The question is which of 13 films that contain germanium has a work function of 4.065 eV, within 0.050 eV. We calculate the work function one candidate at a time, with r2SCAN in the unnamed plane-wave code. Earlier calculations give the mean nearest-neighbour distance of each candidate, as listed below.

```
candidate           crystal structure                     film  mean nearest-neighbour distance (Å)
Ni2SiGe(100)                     P2_1                   13.7 Å                                 2.33
VMo4Si2Ge(101)                 I4/mcm                    4.3 Å                                 2.49
IrRuSiGe(110)                    P4mm                   10.3 Å                                 2.49
NiPd2IrGe2(010)                P2_1/m                    3.8 Å                                 2.43
Si3Ge3Sn2C2(11-20)                R3m                    5.6 Å                                 2.14
Zr3Ti3SiGe2(10-10)              P-62m                   12.1 Å                                 2.66
TaSiGe(0001)                        –   9 Å, Si at the surface                                 2.53
SnGeSiC(11-20)                    R3m                    5.7 Å                                 2.05
SrAlGe(11-20)                       –  11 Å, Al at the surface                                 2.76
NiPdGe2(010)                   Pmn2_1                   11.2 Å                                 2.41
TiNiGe2(010)                   Pmn2_1                   11.8 Å                                 2.46
TiTaSi2Ge2(100)                    C2                    4.2 Å                                 2.52
Ti2SiGe(010)                     C2/m                    3.6 Å                                 2.61
```

For films that contain germanium, earlier results suggest that where the mean nearest-neighbour distance is larger, the work function is mostly smaller. That points us toward the next candidate.

For Si3Ge3Sn2C2(11-20), the first candidate, the work function is 4.869 eV. Too high. The next candidate, TiNiGe2(010), has a larger mean nearest-neighbour distance of 2.46 Å and gives 4.054 eV. This crystal satisfies the requirement, and we can stop after two runs.